## Density of Ta2O5 (Cmmm) as a function of strain along [001] under uniaxial stress

The aim is to find the strain along [001] under uniaxial stress at which the density of Ta2O5 (Cmmm) reaches 7.48 g/cm³, within 0.01 g/cm³. Calculations with PET-OMat-S+D3(BJ) in UPET are used to answer this. Because the runs were restricted to 0, +1.5, +3 and +4.5 %, intermediate settings are not considered here.

At +1.5 %, the initial calculation yields 7.39 g/cm³. As the result is too low and stretching a crystal usually lowers its density, the search moves to 0 %. That run gives 7.49 g/cm³. That value is acceptable, and the search is complete.